Target: an effective hole mass of 2.639 mₑ for WGePbO6 (P2), within 0.030 mₑ, reached by adjusting the pressure. Each run is a PBEsol calculation in VASP 6.6.1. Runs can be performed at the following settings only: 0, 0.5, 1 and 2 GPa.

The first run is made at 0 GPa. Result: 2.906 mₑ. The result from the first run, made at one end of the settings, is too high. The search is thus confined to one side, and 0.5 GPa follows. The value obtained is 2.659 mₑ. The target of 2.639 mₑ is met within the tolerance. The search is complete after two runs.